# Target minimum direct gap of Cs3Sb2Cl9 (P321) and the corresponding pressure

This memo sets out a search for the pressure giving Cs3Sb2Cl9 (P321) a minimum direct gap of 2.5 eV within 0.1 eV, using LAK calculations in VASP. Structural relaxation was carried out separately, with PBEsol, prior to these calculations. The settings that can be calculated are 0, 2, 4, 6 and 8 GPa. Values in between cannot be run.

We began at 0 GPa, which gives 2.7 eV. Because the first setting was at the edge of the range and its value was too high, the remaining settings all lie in one direction. 2 GPa follows and returns 2.5 eV. This is within tolerance of the target, so the search ends after two runs.